### A target density among crystals of space group P4mm that contain phosphorus

The task was to identify, among 10 crystals of space group P4mm that contain phosphorus, a crystal with a density of 4.951 g/cm³ ± 0.200 g/cm³. I calculated candidates one by one using PET-OMat-S in UPET.

Known mean atomic mass of the candidates:

| candidate | mean atomic mass (u) |
|---|---|
| NbCrW2P2 | 96 |
| Na4Mn4As3P | 47 |
| MgZn2SbP | 62 |
| CsTi2PC | 54 |
| Cu2PbAsP | 88 |
| Hf2Sn2PI | 125 |
| Li2Fe2SbP | 46 |
| In3AsP2 | 80 |
| Mn2Cu2AsP | 57 |
| Zn2GeAsP | 62 |

I guide the choice by a trend seen in earlier results for crystals of space group P4mm that contain phosphorus: those with a higher mean atomic mass mostly have a higher density.

I began with Mn2Cu2AsP, whose density I calculated as 7.262 g/cm³.

The result is above the target. Next came Li2Fe2SbP, with a lower mean atomic mass of 46 u, which gave 4.979 g/cm³.

This is the crystal the search was meant to find, and no further candidates need checking.